At which biaxial strain in the (001) plane does the band gap of Si3GeO8 (C2/m) come to 3.55 eV, within 0.02 eV? This is determined by calculations with PBEsol in VASP. The search is confined to 0, +0.8, +1.6 and +2.4 %, since runs are possible at these settings only.

A first run at 0 % gives a value of 3.70 eV.

Setting +0.8 % was chosen next. The first run, at the end of the available range, had given a value above the target, which leaves only settings on one side. The run with +0.8 % gives 3.56 eV. That meets the target of 3.55 eV within the set tolerance, so no further runs are needed.